Using VASP 6.6.1 with r2SCAN, we change the biaxial strain in the (001) plane for HgSe (zinc blende) until its mean nearest-neighbour distance lies within 0.0010 Å of 2.6897 Å. No setting other than -1.2, 0, +1.2 and +2.4 % can be run.

A first calculation at 0 % yields 2.6818 Å. The value so far is too low. Since stretching a crystal usually moves its atoms apart, the next setting is +2.4 %, which gives 2.6922 Å. The results at 0 % and +2.4 % lie on either side of the target. The intermediate setting +1.2 % gives 2.6867 Å. Result: no suitable setting. The target 2.6897 Å falls between the results of the adjacent settings +1.2 % and +2.4 %, both outside the tolerance. Best is +2.4 %, with 2.6922 Å, and a linear estimate gives about +1.9 %.

The following table gives every run described above, listed in the order of execution.

```
strain (%)  mean nearest-neighbour distance (Å)
0                                        2.6818
2.4                                      2.6922
1.2                                      2.6867
```